# The pressure at which CaF2 (fluorite) reaches a set isotopically pure lattice thermal conductivity at 300 K

Runs with PBEsol in VASP are used to find the pressure at which CaF2 (fluorite) reaches an isotopically pure lattice thermal conductivity at 300 K of 10 W/(m K). A deviation of up to 1 W/(m K) is accepted. Calculations are available only at 0, 5, 10 and 20 GPa.

The search starts at 20 GPa. The result is 33 W/(m K). A value that is too high came from the first run. That run used a setting at the end of the range. The remaining candidates all lie on one side. 10 GPa comes next. The result is 22 W/(m K). A linear estimate from the last two runs puts the target near -0.9 GPa. The closest setting that can be used is 0 GPa. The run there gives 10 W/(m K). The tolerance is met. The search took three runs in total.